On the biaxial strain in the (0001) plane required for a prescribed mean nearest-neighbour distance of AlGaO3 (R32)

We determine the biaxial strain in the (0001) plane at which the mean nearest-neighbour distance of AlGaO3 (R32) reaches 1.9100 Å to within 0.0020 Å, using PBEsol calculations performed with Quantum ESPRESSO 7.5. Runs could be performed exclusively at -2, -1, 0, +1 and +2 %, and no intermediate settings were considered.

The search starts at 0 % and returns 1.8983 Å. The current value is too low. As stretching a crystal usually moves its atoms apart, the appropriate next setting is +1 %, for which the calculation returned 1.9089 Å. This value lies within the tolerance, and the search therefore ends after two runs.